At which pressure does the mean nearest-neighbour distance of WMoO6 (P4/mmm) come to 1.885 Å, within 0.002 Å? This is determined here by calculations with PBE, carried out in CP2K 2026.2. Runs can be performed at 0, 3, 6 and 9 GPa, and at no settings in between.

The first run, at 3 GPa, gives 1.897 Å. At this point the result is too high. It is known that pressure usually brings the atoms closer together. This points the search toward 9 GPa, where the value is 1.882 Å. The target falls between the values obtained at 3 GPa and 9 GPa. A run at 6 GPa, which lies between them, gives 1.890 Å. Both neighbouring settings, 6 GPa and 9 GPa, miss the tolerance, although the target of 1.885 Å lies between their results. The search therefore reports 9 GPa as the closest, with 1.882 Å. Interpolating linearly between the two results gives an estimate of about 7.9 GPa.